Using PET-OMat-S in UPET, we calculate the density of 15 crystals that contain germanium one by one until a value of 7.36 g/cm³, within 0.20 g/cm³, is found. The known values of the mean atomic mass for all candidates are collected in the table below.

| candidate | structure | mean atomic mass (u) |
|---|---|---|
| Mn3Fe3Ge2 | Pmmn | 59.70 |
| In2Au3Pd2Ge3 | P2/m | 125.13 |
| Ge5Sn2Pb3 | I-4m2 | 122.22 |
| GeC5 | P3m1 | 22.11 |
| TiPtGe2 | Pmc2_1 | 97.05 |
| SiGe4C3 | P-43m | 44.33 |
| MgHgGePbAs4 | I-4 | 100.55 |
| ZrHfGe2O8 | C222 | 45.25 |
| MgCdGe2O4 | P4mm | 43.25 |
| MoSiGe | Fdd2 | 65.55 |
| Cu3AuGe4 | P2/m | 84.77 |
| Pt8Si5Ge3 | Cm | 119.93 |
| Ti2SiGe3 | P2/c | 56.95 |
| Be2GaCo4Ge | R-3m | 49.51 |
| HfGeO3 | cubic perovskite | 59.82 |

We know from earlier results that, within crystals that contain germanium, a higher mean atomic mass usually comes with a higher density, and we let this guide the choice. Starting with Cu3AuGe4, we obtain a density of 8.27 g/cm³. We are above the target, so a crystal with a lower mean atomic mass comes next. For MoSiGe, with 65.55 u, the value is 7.49 g/cm³. With this value inside the tolerance, the search is complete after two runs, and this crystal is the one sought.